At which biaxial strain in the (001) plane does the in-plane stress of Cd4Te2SeS (Pm) reach 0.664 GPa, within 0.200 GPa? This is answered by calculations with PET-OMAD-S in UPET. Calculations are available only at the following settings: -2.4, -1.2, +1.2 and +2.4 %.

At -1.2 %, the starting point, the result is -0.780 GPa. The value so far is too low. Since more stretching needs more tensile stress, the next setting is +2.4 %, which gives 1.531 GPa. A linear estimate gives about +1.0 %. The next run uses the nearest available setting, +1.2 %, and yields 0.777 GPa. The target is reached within the tolerance after three runs, and the search ends here.